At which strain along [001] under uniaxial stress does the transverse strain of NaZnP (P4/nmm) reach -0.3 %, within 0.1 %? We answer this with PBE+D3 calculations in Quantum ESPRESSO. Only the settings -3, -1.5, +1.5 and +3 % can be computed, and the search is restricted to them.

The search begins at -3 %, which gives 0.6 %. The value so far is too high. Since a crystal that is stretched in one direction usually shrinks across it, the next run moves to +1.5 %. It gives -0.2 %. With this, the target is met and the search is complete.